Picking a crystal from films with (11-20) faces that contain antimony by its minimum direct gap

The task is to find, among 9 films with (11-20) faces that contain antimony, one whose minimum direct gap is 0.46 eV, within 0.02 eV. Candidates are calculated one after another with PBE in VASP.

Earlier calculations give the following values of mean nearest-neighbour distance for the candidates:

```
candidate,crystal structure,film,mean nearest-neighbour distance (Å)
Ga2In3Sb4As(11-20),R3m,6.8 Å,2.6991
LuY2Ni3Sb3(11-20),P3m1,4.5 Å,2.5437
In2SbAs(11-20),R3m,6.8 Å,2.7219
B2SbP(11-20),P3m1,8.7 Å,2.0053
Ga2SbAs(11-20),R3m,4.2 Å,2.4954
In2SbP(11-20),R3m,6.7 Å,2.6441
GaInSb2(11-20),R3m,6.8 Å,2.7354
ZnSiSb2(11-20),P3m1,4.3 Å,2.5387
Al2InSb3(11-20),P3m1,6.7 Å,2.7176
```

We choose candidates with one rule in mind: in earlier results for films with (11-20) faces that contain antimony, those with a larger mean nearest-neighbour distance mostly had a smaller minimum direct gap.

We start with In2SbAs(11-20). Its minimum direct gap comes out as 0.54 eV. The last value is too high. A larger mean nearest-neighbour distance points to GaInSb2(11-20), at 2.7354 Å, which gives 0.46 eV. The result is close enough to 0.46 eV, so we have found the crystal we were after.